Which of 16 crystals of space group C222 has a Young's modulus of 180.8 GPa, within 10.0 GPa? The candidates are calculated one by one with PET-MAD-S 1.6 in UPET.

The following table lists the volume per atom of the candidates, taken from earlier calculations.

```
candidate      volume per atom (Å³)
AuPdPb8                       28.85
TaNb2Ge6                      16.07
Ti2VGe6                       15.27
YScTa2Ga4As4                  17.71
Ta2VSi6                       13.67
AuHgSn8                       26.44
HfTi2VSi8                     14.04
Mg4Cd5HgTe10                  34.59
Ti2WGe6                       15.40
HfTi2TaSi4Ge4                 15.47
Ti2TaGe6                      15.80
SiGeSn2                       22.60
TiV2Si6                       12.83
CuAgSn8                       24.89
In3SbP2                       28.52
Zr2TiWSi8                     14.99
```

In earlier results for crystals of space group C222, the volume per atom and the Young's modulus mostly move in opposite directions: a larger volume per atom goes with a lower Young's modulus. This is used to select candidates.

A first calculation for Mg4Cd5HgTe10 yields 29.8 GPa. Since the value is too low, a candidate with a smaller volume per atom follows, namely CuAgSn8 with 24.89 Å³. The calculation gives 27.3 GPa. The result for CuAgSn8 does not follow the rule of thumb, as it moved away from the target. The volume per atom is therefore not all that matters, and the search is continued. With the value too low, Ti2TaGe6 is chosen next for its smaller volume per atom of 15.80 Å³. Its result is 208.8 GPa. A straight line through the last two results puts the target at a volume per atom of about 17.20 Å³. Of those left, YScTa2Ga4As4 comes nearest (17.71 Å³), and it gives 182.6 GPa. Having reached the target after four runs, the search ends with this crystal.